# Choosing the biaxial strain in the (001) plane for ZrHfGe2O8 (I-4) to reach a set minimum direct gap

We want to find the biaxial strain in the (001) plane at which ZrHfGe2O8 (I-4) has a minimum direct gap of 3.66 eV, allowing a tolerance of 0.03 eV. The calculations use PBE in VASP. The calculations are restricted to the following settings: 0, +1, +2 and +3 %.

The initial setting is 0 %, and it gives 4.03 eV.
With the first run at the extreme setting and its value too high, there is no room to move outward. The search proceeds with +1 % and obtains 3.85 eV.
A straight line through the last two runs reaches the target at about +2.1 %. The nearest available setting is +2 %, which gives 3.67 eV.
Since this matches the target of 3.66 eV within the tolerance, no further runs are needed.